For Mg4As2O9 (P-3), the pressure is changed until the lattice parameter c is 13.44 Å, within 0.01 Å. All runs are done with PBE in the unnamed plane-wave code. Only the values 0, 2, 4, 6 and 8 GPa can be sampled in the calculations.

The first run, at 8 GPa, gives 13.38 Å.

The last value was too low. It is known that pressure usually shortens the lattice parameters. This points to 6 GPa as the next setting. The run gave 13.44 Å. This value is close enough to the target. The search is complete after two runs.